# Finding the pressure that gives VW2MoS8 (P3m1) the maximum atomic spin moment I want

The question is at which pressure the maximum atomic spin moment of VW2MoS8 (P3m1) reaches 0.64 μB, within 0.01 μB, and PBE+D3(BJ) calculations in VASP 6.6.1 are used to find it. Only 0, 0.5, 1, 1.5 and 2 GPa are available as settings for the runs.

Starting at 0.5 GPa, the calculation yields 0.71 μB. The value is above the target. With only one run there is no way to know which direction helps, so a second calculation at 1 GPa follows and yields 0.69 μB. From a straight line through the last two runs, the target should be met at around 2.25 GPa. The closest setting is 2 GPa, and it gives 0.64 μB. The result is within the tolerance, which ends the search after three runs.